## Finding a target Young's modulus among crystals of space group I4/m

We are looking for a crystal among 14 crystals of space group I4/m whose Young's modulus is 72.8 GPa, give or take 10.0 GPa. Each candidate is calculated separately with PET-OMAD-S in UPET.

Here are the volumes per atom of the candidates, all from earlier calculations.

```
candidate  volume per atom (Å³)
ZrHf4N5                    11.4
ScAg4                      17.1
YIn4N5                     12.9
Y5AuTe4                    27.5
Sc4AlN5                    10.6
In2Te5                     33.2
Mg5TeS4                    19.1
CdPb4Te5                   32.1
Y4HfN5                     13.5
YAl4N5                      9.7
Ti5S4                      15.9
Nb4C5                      11.8
Sc4InN5                    11.4
ScAu4                      17.2
```

Earlier results for crystals of space group I4/m show that those with a larger volume per atom mostly have a lower Young's modulus. We use this to guide the choice. For ScAg4, the first crystal we try, the result is 110.7 GPa. To bring the result down, we choose Mg5TeS4, whose volume per atom of 19.1 Å³ is larger. Its result is 108.3 GPa. The value is above the target, so we go to a larger volume per atom. Y5AuTe4, with 27.5 Å³, gives 72.7 GPa. With this result, the crystal we were after has been found.